## The strain along [0001] under uniaxial stress that gives ScInN2 (R-3m) a chosen volume per atom

The aim is to find the strain along [0001] under uniaxial stress at which the volume per atom of ScInN2 (R-3m) reaches 12.461 Å³, within 0.009 Å³. Calculations with PBE in SIESTA 5.4.2 answer this. Only the settings -0.75, 0, +0.75 and +1.5 % were available for the runs.

The starting point is +1.5 %. It gives 12.521 Å³. The result so far is too high. It is known that stretching a crystal usually gives it more volume. The next run therefore uses 0 %. It gives 12.405 Å³. A straight line through the last two runs reaches the target at about +0.72 %. The nearest available setting is +0.75 %. It gives 12.463 Å³. The result falls within the tolerance. In total, the search took three runs.